Maximum zone-centre vibration frequency of Sr3CdSiGe4 (Cm) as a function of share of Sr replaced by Ba

Goal: find the share of Sr replaced by Ba at which the maximum zone-centre vibration frequency of Sr3CdSiGe4 (Cm) reaches 272 cm⁻¹, within 1 cm⁻¹. Calculations with PET-MAD-S 1.6 in UPET. We can compute at 0, 33.3, 66.7 and 100 %, and at no setting in between.

Starting at 66.7 %: 276 cm⁻¹. The value is above target. To find the direction, a second run at 0 % gives 290 cm⁻¹. Straight-line estimate: 86 %. Next run at 100 %, the nearest available, returns 272 cm⁻¹. This result is close enough to 272 cm⁻¹, and the search ends.